### Tuning the band gap of Al3AsP2 (P3m1) by strain along [0001] under uniaxial stress

To determine the strain along [0001] under uniaxial stress that gives Al3AsP2 (P3m1) a band gap of 1.250 eV (within 0.003 eV), I performed calculations with PBEsol in GPAW. The available data are limited to the settings -1.5, -0.75, 0, +0.75 and +1.5 %.

I started the search at 0 %, where the value comes out as 1.221 eV. Being below the target, this result calls for a second run to establish the direction. At -1.5 % I obtain 1.260 eV. The target thus lies between the results at -1.5 % and 0 %, so I tried -0.75 %, which lies between them. It gives 1.243 eV. No setting meets the tolerance. The target of 1.250 eV lies between the results for -1.5 % and -0.75 %, two neighbouring settings, but neither comes close enough. The nearer of the two is -0.75 %, with 1.243 eV, and a straight line between the two results reaches the target at about -1.06 %.

The table below lists all the runs described above, in the order in which I made them.

| strain (%) | band gap (eV) |
|---|---|
| 0 | 1.221 |
| -1.5 | 1.260 |
| -0.75 | 1.243 |